### Locating a target density within a set of crystals of space group P-3m1

Calculations with Quantum ESPRESSO 7.5 at the LDA level were carried out candidate by candidate to find which of 10 crystals of space group P-3m1 has a density of 12.21 g/cm³ within 0.40 g/cm³. The table below gives the known mean atomic mass for all candidates.

<table>
<tr><th>candidate</th><th>mean atomic mass (u)</th></tr>
<tr><td>InCu2Au</td><td>109.7</td></tr>
<tr><td>WMo2</td><td>125.2</td></tr>
<tr><td>ZrMoN2</td><td>53.8</td></tr>
<tr><td>Hf3CN2</td><td>95.9</td></tr>
<tr><td>TaMoC2</td><td>75.2</td></tr>
<tr><td>Na3LiS4</td><td>25.5</td></tr>
<tr><td>ScGa2InO6</td><td>39.5</td></tr>
<tr><td>MoTeS</td><td>85.2</td></tr>
<tr><td>Sr3Ti2SnO9</td><td>41.4</td></tr>
<tr><td>Ba2TiVS6</td><td>56.6</td></tr>
</table>

Earlier results for crystals of space group P-3m1 show that those with a higher mean atomic mass mostly have a higher density. This guides the choice among the candidates.

The search starts with Na3LiS4, which yields a density of 2.21 g/cm³. With the result below the target, we turned to InCu2Au, whose mean atomic mass of 109.7 u is higher, and found 12.00 g/cm³. The search therefore ends with this crystal, which is the one that was sought.